**Tuning of ScFeGe (P-62m) toward a target mean nearest-neighbour distance by means of the biaxial strain in the (10-10) plane**

The aim is to identify the biaxial strain in the (10-10) plane for which the mean nearest-neighbour distance of ScFeGe (P-62m) equals 2.568 Å to within 0.001 Å. This is addressed by calculations with UPET at the PET-OMat-S level. The settings accessible to the calculations are restricted to -1, -0.5, 0, +0.5 and +1 %.

The initial run is performed at 0 % and gives 2.583 Å. It is known that stretching a crystal usually moves its atoms apart. With the value so far too high, -1 % was therefore calculated next, giving 2.568 Å. Since the deviation from 2.568 Å is within the tolerance, this setting was accepted and the search was terminated after two runs.